**Finding a crystal with a given volume per atom among crystals of space group Fmmm that contain carbon**

We look for a crystal with a volume per atom of 16.23 Å³, allowing 0.20 Å³. There are 8 candidates, all crystals of space group Fmmm that contain carbon. The calculations use PBE in VASP, one candidate at a time.

Each candidate's mean atomic mass is known in advance. It is given below.

```
candidate  mean atomic mass (u)
Ti2NbC3                   37.45
Ti2C                      35.91
Mg2C                      20.21
Si2C                      22.73
WC                        97.93
SiC2                      17.37
Hf4C                     145.19
Zr2C                      64.82
```

Among crystals of space group Fmmm that contain carbon, earlier results link mean atomic mass and volume per atom. A higher mean atomic mass mostly means a larger volume per atom. We pick candidates on that basis.

The calculation for Ti2NbC3 comes first. It gives a volume per atom of 12.80 Å³.

Below the target. The next candidate, WC, has a higher mean atomic mass of 97.93 u. It gives 16.13 Å³.

This crystal fits. The search stops here.